# Mean nearest-neighbour distance of WS2 (P6_3/mmc) as a function of share of S replaced by Te

Aim: find the share of S replaced by Te at which WS2 (P6_3/mmc) has a mean nearest-neighbour distance of 2.73 Å, within 0.02 Å. Method: r2SCAN+rVV10, run in the unnamed code. No setting other than 0, 37.5, 62.5, 75 and 100 % can be run.

The first run, at 37.5 %, gives 2.48 Å.

The value is below the target. With only one run the direction is unclear, so 75 % is tried next, giving 2.56 Å.

Right direction, too short a step. At 100 %, further on, the value is 2.72 Å.

This lies close enough to the target of 2.73 Å, and the search stops after three runs.

Summary of every run, earliest first.

| share replaced (%) | mean nearest-neighbour distance (Å) |
|---|---|
| 37.5 | 2.48 |
| 75 | 2.56 |
| 100 | 2.72 |